We have 11 films with (110) faces and want the one with an ionisation energy of 4.978 eV, allowing 0.200 eV. The ionisation energy is calculated with HSE06@PBE in GPAW 26.7.0 for one candidate at a time. The atomic positions and cell shapes were relaxed with PBEsol first. The following table shows the band gap for all candidates, known from earlier calculations.

| candidate | crystal structure | film | band gap (eV) |
|---|---|---|---|
| Hg3SeS2(110) | – | 12 Å, Se at the surface | 1.034 |
| KNaSe(110) | half-Heusler | 5.2 Å | 2.766 |
| LuNbO4(110) | I4_1/amd | 7.6 Å | 5.623 |
| HfGeTe4(110) | Cmc2_1 | 3.8 Å | 1.839 |
| Ga2SbAs(110) | – | 8 Å, Sb at the surface | 1.086 |
| CsCl(110) | CsCl type | 11.5 Å | 5.656 |
| MgF2(110) | rutile | 9.8 Å | 8.125 |
| MgZnO2(110) | – | 8 Å, Zn at the surface | 2.981 |
| SiSn(110) | zinc blende | 8.5 Å, H-capped | 1.762 |
| ZnCdTe2(110) | – | 9 Å, Te at the surface | 2.378 |
| ZnO(110) | zinc blende | 9.7 Å | 2.785 |

Earlier results tell us something useful here: among films with (110) faces, the ionisation energy is mostly higher when the band gap is larger. The choice of candidates follows this trend. The first candidate is MgF2(110), and its ionisation energy comes out as 10.610 eV. That is too high, so the next candidate should have a smaller band gap: SiSn(110), with 1.762 eV. It gives 4.870 eV. We are within the tolerance now, so the search stops here with this crystal after two runs.